The aim is to find the biaxial strain in the (001) plane at which Si5Ge3 (Amm2) has a maximum zone-centre phonon frequency without LO shift of 348.94 cm⁻¹, to within 4.00 cm⁻¹. Calculations were carried out with CHGNet 0.3.0 in the chgnet package. Only the following settings can be computed: 0, +1.5, +3 and +4.5 %.

The search begins at 0 %, where the result is 341.40 cm⁻¹. With the first run at the outermost setting and its value too low, only settings on the opposite side are left to consider. The next run, at +3 %, gives 361.31 cm⁻¹. From a linear estimate based on the last two runs, about +1.1 % is expected to give the target. The calculation is therefore run at +1.5 % and returns 359.59 cm⁻¹. The target of 348.94 cm⁻¹ lies between the results for 0 % and +1.5 %, which are neighbouring settings, but neither result falls within the tolerance. The closer of the two is 0 %, with 341.40 cm⁻¹. Linear interpolation between the two results places the target at about +0.6 %.